Aim: find the biaxial strain in the (001) plane at which Ba3ZrTi2O9 (P4/mmm) has a mean nearest-neighbour distance of 2.170 Å (tolerance 0.001 Å). Method: PBEsol, run in GPAW. Possible settings for the runs: -1, -0.5, 0, +0.5 and +1 % only.

The first calculation, at 0 %, comes out at 2.163 Å.

As the value is too low and stretching a crystal usually moves its atoms apart, the search moves to +1 %. This gives 2.170 Å. Inside the tolerance, so search finished. Total: two runs.